Among 8 crystals of space group P-43m, we searched for one with a band gap of 2.051 eV, within 0.090 eV, calculating the band gap with HSE06+D3(BJ) in VASP for one candidate at a time. The geometries were taken from an earlier relaxation with PBE. The table below gives the known mean atomic mass of each candidate.

| candidate | mean atomic mass (u) |
|---|---|
| Na5Li3O4 | 16.6 |
| ZnCd3Se4 | 89.8 |
| Al3InAs4 | 61.9 |
| ZnBe3Se4 | 51.0 |
| Mg3Zn3P4 | 39.3 |
| Mg3ZnSe4 | 56.8 |
| Al3InSb4 | 85.4 |
| ZnHg3Se4 | 122.9 |

For crystals of space group P-43m, earlier results indicated that the band gap was mostly smaller when the mean atomic mass was higher. The choice of candidates followed this trend.

First, 1.599 eV was obtained for ZnCd3Se4. As the result was too low, Al3InAs4 followed, with a lower mean atomic mass of 61.9 u. It gave 1.995 eV. This value fell within the tolerance, so the crystal was accepted and the search was concluded.